The task was to find the pressure at which the lattice parameter a of AlBN2 (Pmm2) reached 2.755 Å, within 0.001 Å. This was determined with rev-vdW-DF2 calculations in Quantum ESPRESSO 7.5. Runs were restricted to 0, 1.5, 3 and 4.5 GPa.

At 0 GPa, the initial run yielded 2.771 Å. The last result was too high. The next setting, 1.5 GPa, was chosen on the side indicated by the fact that pressure usually shortens the lattice parameters. It gave 2.762 Å. A straight line through the last two runs reached the target at about 2.7 GPa. The nearest available setting was 3 GPa, which gave 2.755 Å. This was within the tolerance, and the search ended after three runs.